**NaNO3 (R-3c): the pressure required for a given band gap**

The question was at which pressure the band gap of NaNO3 (R-3c) reaches 3.129 eV, within 0.006 eV. It was answered by calculations with PBEsol in VASP. No runs can be made at settings other than 0, 2.5, 5 and 7.5 GPa.

First, a run at 0 GPa was made, giving 3.002 eV. Since the first run already used an extreme setting and its value came out too low, the search could only continue in one direction. The next run was made at 5 GPa, which gave 3.090 eV. A linear estimate from the last two runs puts the target at about 7.2 GPa, so the nearest setting available, 7.5 GPa, was used next. It gave 3.126 eV. This lies within the tolerance, and the search was stopped after three runs.